Among 13 crystals that contain caesium, we seek a minimum direct gap of 4.7 eV, allowing a deviation of 0.2 eV. Calculations with r2SCAN in VASP proceed one candidate at a time. Earlier calculations give the formation energy of each candidate, as the following table lists.

| candidate | formation energy (eV/atom) |
|---|---|
| CsH (CsCl type) | -0.25 |
| CsCdP3O6 (R3) | -1.87 |
| Cs3SbBr6 (Fm-3m) | -1.60 |
| Cs2PdI6 (I4/mmm) | -1.09 |
| Cs2HfCl6 (Fm-3m) | -2.34 |
| Cs2AlGaS4 (C2) | -1.41 |
| CsRbPtI6 (F-43m) | -1.11 |
| CsZnSb (P-6m2) | -0.51 |
| Cs2TeI6 (Fm-3m) | -1.11 |
| Cs2LiLaCl6 (Fm-3m) | -2.46 |
| CsRbSnI5F (Imm2) | -1.46 |
| CsInSe (Cmcm) | -0.59 |
| Cs3Bi (Fm-3m) | -0.49 |

The choice of the next candidate follows a trend seen in earlier results for crystals that contain caesium: a higher formation energy mostly comes with a smaller minimum direct gap. The first candidate is CsRbSnI5F, and its minimum direct gap comes out as 1.0 eV. Too low a value calls for a lower formation energy. With -2.46 eV/atom, Cs2LiLaCl6 fits, and its calculation yields 5.2 eV. From a linear estimate through the last two points, the target requires a formation energy near -2.34 eV/atom. The nearest remaining candidate is Cs2HfCl6, at -2.34 eV/atom, which gives 4.7 eV. The result meets the target of 4.7 eV, so this crystal is the one sought.